## Searching crystals of space group Pmm2 for a crystal with a target formation energy

Among 11 crystals of space group Pmm2, I searched for one whose formation energy is -0.7586 eV/atom to within 0.0400 eV/atom. Each candidate was calculated separately with PBEsol in the unnamed plane-wave code. The candidates and their known mean atomic mass are as follows.

```
candidate     mean atomic mass (u)
TaGaCd2P4                       75
Sr2InPS6                        51
TiTaAl3Co6Ni                    60
Zn3CdS4                         55
Zn3CdO4                         47
In6Sb5P                        111
CaMnSbBr                        74
CuPtMo2                        113
Li3Ag3Sn2                       73
CuAu3                          164
Ni3Au3Sn2                      126
```

I guide the choice by a trend seen in earlier results for crystals of space group Pmm2: those with a higher mean atomic mass mostly have a higher formation energy. I began with CuPtMo2, whose formation energy I calculated as -0.0745 eV/atom. To bring the value down, I picked TiTaAl3Co6Ni, with a lower mean atomic mass (60 u), and got -0.3316 eV/atom. Since the value exceeds the target, I took Zn3CdO4, whose mean atomic mass is lower at 47 u. The result was -1.3332 eV/atom. The two latest results, joined by a straight line, point to a mean atomic mass of roughly 54 u. I chose Zn3CdS4, whose mean atomic mass of 55 u is closest, and got -0.7731 eV/atom. That matches the target of -0.7586 eV/atom within the tolerance, so this is the crystal I was after.